## Finding the strain along [001] under uniaxial stress that gives MnPd (CsCl type) a target density

I wanted to find the strain along [001] under uniaxial stress at which the density of MnPd (CsCl type) reaches 9.53 g/cm³, within 0.01 g/cm³, using PBEsol calculations in VASP. My runs are restricted to a fixed set of settings, namely -2, -1, 0, +1 and +2 %.

At 0 %, the first result was 9.44 g/cm³. The value is below the target. To find the direction, I tried -1 %, which gave 9.40 g/cm³. From a straight line through the last two runs I expected the target near +2.3 %. The run at +2 %, the nearest setting, gave 9.53 g/cm³. The result lies within the tolerance of the target, so no further runs are needed.